Among 12 crystals that contain tin, a crystal with a net spin moment per atom of 1.690 μB, within 0.040 μB, was sought. Candidates were calculated one after another using LDA in SIESTA 5.4.2. Structural relaxation had been done earlier with PBE, and those structures were used as input. The following values of density of states near the Fermi level, one per candidate, came from earlier calculations.

```
candidate,structure,DOS within 0.2 eV of the Fermi level (states/eV per atom)
CdCuSn2O4,Imm2,0.4
Cr2MoSn6,C222,0.8
CoAgSnSb,Pmn2_1,0.7
CoNiSn2,Pmm2,0.6
Mn3Ni3Sn2,Pm,0.8
Mn2CoSn,F-43m,1.5
MnNi2Sn,Heusler,0.7
CoAg2Sn,Heusler,1.5
Sr2RuSnO6,C2/m,0.5
Sr2RuSnO6,I4/m,0.5
FeAgSnSb,Pmn2_1,0.9
MnCo2RuSn2,P-3m1,0.5
```

Earlier results for crystals that contain tin showed that those with a higher density of states near the Fermi level mostly had a larger net spin moment per atom. This guided the choice of candidates.

The first candidate was CoAgSnSb, with a net spin moment per atom of 0.027 μB. Being too low, the value called for a crystal with a higher density of states near the Fermi level. Mn2CoSn, at 1.5 states/eV per atom, was chosen and gave 1.709 μB. This crystal met the tolerance, and the search ended with it. In total, two runs were made.